### Setting the density of Tl (hcp) by pressure

For Tl (hcp), I searched for the pressure that gives a density of 11.43 g/cm³, within 0.07 g/cm³. The runs used SevenNet-l3i5 in SevenNet. The runs are limited to 0, 1.5, 3 and 4.5 GPa.

At 0 GPa, the first result is 10.86 g/cm³. Right now the value is too low. Since pressure raises the density, I moved to 3 GPa. The value there is 11.92 g/cm³.

The linear estimate from the last two runs is about 1.6 GPa. I used 1.5 GPa, the closest setting, and got 11.44 g/cm³. That is within the tolerance, so the search stops here.

I have put every run in the table below, in order.

| pressure (GPa) | density (g/cm³) |
|---|---|
| 0 | 10.86 |
| 3 | 11.92 |
| 1.5 | 11.44 |